A crystal with a target surface energy among films with (110) faces that contain iron

Which of 8 films with (110) faces that contain iron has a surface energy of 1.58 J/m², within 0.02 J/m²? I calculated the surface energy for one candidate at a time, using SevenNet-0 in SevenNet 0.13.0.

Earlier calculations already give the mean nearest-neighbour distance of every candidate. They are listed below.

| candidate | crystal structure | film | mean nearest-neighbour distance (Å) |
|---|---|---|---|
| Fe(110) | fcc | 7.4 Å | 2.455 |
| FeCoNi(110) | I4mm | 5.2 Å | 2.447 |
| FeCo4(110) | I4/mmm | 3.5 Å | 2.363 |
| Ga2FePt(110) | P4/mmm | 4.2 Å | 2.551 |
| BeFeNi2(110) | P4/mmm | 5.4 Å | 2.302 |
| VAlFeCo(110) | F-43m | 6.0 Å | 2.398 |
| MnFe(110) | P4/mmm | 3.4 Å | 2.454 |
| TiFe2Sn(110) | Heusler | 4.2 Å | 2.509 |

Earlier results for films with (110) faces that contain iron show that those with a larger mean nearest-neighbour distance mostly have a lower surface energy. I used this to choose the candidates.

For TiFe2Sn(110), the first candidate, the result is 1.50 J/m².

Too low. I moved to a smaller mean nearest-neighbour distance with MnFe(110) (2.454 Å), which gives 1.99 J/m².

The value is too high, so a larger mean nearest-neighbour distance is needed. Fe(110), at 2.455 Å, gives 1.94 J/m².

The search is finished without a match. Going by the results so far and the rule that guided the search, the mean nearest-neighbour distance of the wanted crystal should lie between 2.455 Å and 2.509 Å, and none of the untried candidates lies in that range. The closest result was that of TiFe2Sn(110), at 1.50 J/m². This took three runs in total.